Question: at which share of In replaced by Ga does the volume per atom of AlIn2As3 (Pm) reach 26.338 Å³, within 0.200 Å³? Calculations with r2SCAN in VASP 6.6.1 answer it. We can run at 0, 25, 50, 75 and 100 % only.

The first run, at 100 %, gives 22.788 Å³. The opening run took the outermost setting and fell short of the target. This leaves a single direction open. Moving to 75 % gives 23.684 Å³.

The linear estimate from the last two runs is about 1 %, so the next run is at 0 %, the nearest setting: 26.443 Å³. With this result inside the tolerance, the search is complete.

All runs described above, in the order they were made:

```
share replaced (%)  volume per atom (Å³)
100                               22.788
75                                23.684
0                                 26.443
```